Here we search for one setting. What biaxial strain in the (0001) plane brings the volume per atom of AlP (wurtzite) to 20.2 Å³? We accept any result within 0.1 Å³. The runs use VASP 6.6.1 with r2SCAN. Our choice is limited to -1, 0, +1 and +2 %. Any other setting is outside what we can compute.

We begin with a run at 0 %. It returns 20.5 Å³. So far the value is too high. Since stretching a crystal usually gives it more volume, the search moves to −1 %. That run gives 20.2 Å³. This is close enough to the target of 20.2 Å³. We stop here.